Among 12 point defects in crystals that contain oxygen, we seek one whose defect formation energy equals 2.588 eV within 0.500 eV. The defect formation energy is computed with PET-OMat-S in UPET 0.3.1, for a single candidate per run.

Earlier calculations already give the outward shift of the neighbours for every candidate. These values are collected in the following table.

```
candidate,crystal structure,defect,mean outward shift of neighbours (Å)
SiGeO4,Pmmm,"Ge-on-Si antisite (site 1 of 2), cell of 36 atoms",0.070
Li3Zn2SbO6,C2/m,"Li-on-Zn antisite, cell of 36 atoms",0.025
BaSrTi2O6,R3m,"Ti vacancy (site 2 of 2), cell of 29 atoms",0.233
CuAgO,Cmme,"Cu-on-Ag antisite, cell of 24 atoms",-0.275
MgPtO2,R-3m,"Pt-on-Mg antisite, cell of 28 atoms",-0.043
ScAl2GaO6,R3,"Sc-on-Ga antisite, cell of 40 atoms",0.054
SrLaGaO4,Imm2,"Sr vacancy, −1.5% biaxial strain in the (100) plane, cell of 34 atoms",0.095
GaCuO2,P6_3/mmc,"Cu vacancy, −1% biaxial strain in the (0001) plane, cell of 31 atoms",0.047
BeO,P4_2/mnm,"Be vacancy, cell of 31 atoms",0.148
CdO,wurtzite,"O vacancy, cell of 35 atoms",-0.215
ZrHfGe2O8,I-4,"Ge vacancy (site 1 of 2), cell of 23 atoms",0.161
Sr2HfTiO6,I4/m,"Hf-on-Ti antisite, cell of 40 atoms",0.069
```

Previous results for point defects in crystals that contain oxygen suggest a rule we can use here: a larger outward shift of the neighbours mostly comes with a higher defect formation energy. We pick candidates accordingly.

For the Be vacancy in BeO, the first candidate, the defect formation energy is 8.408 eV.

We are above the target and go to a smaller outward shift of the neighbours: the calculation for the Pt-on-Mg antisite in MgPtO2, with an outward shift of the neighbours of -0.043 Å, yields 2.780 eV.

This value matches the target of 2.588 eV, so the crystal is the one sought, and we stop here.